Which of the sheets that contain sulfur has the wanted minimum direct gap?

Which of these 14 sheets that contain sulfur has a minimum direct gap of 1.549 eV, within 0.080 eV? To answer that, the candidates were calculated one at a time with r2SCAN+D3(BJ) in VASP 6.6.1.

We already have the mean nearest-neighbour distance of each candidate from previous calculations. They are:

```
candidate,form,mean nearest-neighbour distance (Å)
Ga4Se3S,single layer,2.4066
Sc2Te2S,2 layers,2.7110
W2SnSe2S4,single layer,2.4628
Sb2S2O,2 layers,2.2796
GaInS3,single layer,2.3287
GaS,"parallel, S over Ga",2.3266
WMo2Se3S3,2 layers,2.4380
WMoS4,single layer,2.4023
Al8Te2Se3S3,2 layers,2.4228
Bi2S3,"parallel, S over S",2.7720
Mo4Te2SeS5,2 layers,2.4607
ZrHf2Te2S4,2 layers,2.6084
WMoSeS3,3 layers,2.4217
PtSn2Se5S,2 layers,2.5049
```

For sheets that contain sulfur, earlier results suggest a trend: the mean nearest-neighbour distance and the minimum direct gap tend to move in opposite directions, so those with a larger mean nearest-neighbour distance mostly have a smaller minimum direct gap. This guides which one to pick.

For the first run I took Sb2S2O, and the result is 1.930 eV. Too high, so the next choice is a crystal whose mean nearest-neighbour distance is larger. That is GaInS3, at 2.3287 Å, and it comes out at 2.696 eV. The result for GaInS3 moved away from the target, against the rule of thumb, so the mean nearest-neighbour distance is not all that counts. The search goes on. As the value is above the target, PtSn2Se5S is tried next, having a larger mean nearest-neighbour distance (2.5049 Å). It yields 1.538 eV. That is close enough to 1.549 eV, so the search stops with this crystal.